## Looking through crystals of space group P1 for a given bulk modulus

We want a crystal with a bulk modulus of 87.9 GPa, give or take 5.0 GPa, from a set of 13 crystals of space group P1. Each candidate gets its own PET-OMat-S calculation in UPET.

For reference, the table below gives the mean nearest-neighbour distance of the candidates, taken from earlier calculations.

| candidate | mean nearest-neighbour distance (Å) |
|---|---|
| Mg4Si3GeN8 | 1.84 |
| MgZnCd2Se4 | 2.56 |
| Mg3Zn2Cd5Se4S6 | 2.49 |
| Zn4SiGe2SnN8 | 1.90 |
| Zn3CdHg2S6 | 2.41 |
| AlGa10InSb8As4 | 2.59 |
| CsRbSn4Br5Cl5 | 2.83 |
| Mg2AsP7 | 2.30 |
| HfMn3Fe3Si5Ge | 2.43 |
| AlGa5As4P2 | 2.42 |
| Si4Ge6SnPb | 2.46 |
| Si3Ge2Sn2PbC4 | 2.07 |
| Mg3ZnGe2Sn2N8 | 1.98 |

Among crystals of space group P1, a larger mean nearest-neighbour distance has mostly gone with a lower bulk modulus in earlier results. That guides the choice here.

1. The first candidate is Si4Ge6SnPb. Its bulk modulus comes out at 57.1 GPa.
2. The value falls short, so we pick Mg2AsP7, with a smaller mean nearest-neighbour distance of 2.30 Å. Its result is 53.2 GPa.
3. This time the mean nearest-neighbour distance misled, and the result for Mg2AsP7 moved away from the target. The search goes on. Since the result is too low, we turn to Si3Ge2Sn2PbC4, which has a smaller mean nearest-neighbour distance (2.07 Å). It gives 88.2 GPa.

That fits the target of 87.9 GPa. The crystal is found after three runs.